The aim of this part is to find the biaxial strain in the (0001) plane at which the strain normal to the plane of Si3N4 (P6_3/m) reaches -0.8 %, to within 0.1 %, using MACE-MPA-0 calculations in MACE. Only the settings -2.4, -1.2, +1.2 and +2.4 % were available for the runs.

The search begins at -2.4 %, where the result is 1.3 %. Physics gives a clear hint here: a crystal that is stretched in a plane usually gets thinner across it. With the value too high, the next setting to try was -1.2 %, and it produced 0.6 %. Drawing a straight line through the last two results, the target would be reached at about +1.2 %. The closest setting available is +1.2 %, and it gives -0.5 %. A linear estimate from the last two runs puts the target near +1.9 %, so I chose the nearest available setting, +2.4 %, where the result is -1.0 %. Neither +1.2 % nor +2.4 % meets the tolerance, although the target of -0.8 % lies between their results and the two settings are neighbours. The closest result is -1.0 %, from +2.4 %. Drawing a straight line between both results gives about +1.9 % for the target.